The task is to find the pressure at which SrTiAl2O6 (R32) has a density of 4.632 g/cm³, to within 0.010 g/cm³. The calculations use PW91 in GPAW. For this question, results exist at 0, 2.5, 5 and 7.5 GPa only.

A first calculation at 0 GPa yields 4.558 g/cm³. Because pressure raises the density, a result that is too low tells us which side to search on. The next run uses 2.5 GPa and gives 4.631 g/cm³. This is within the tolerance, so the search ends here.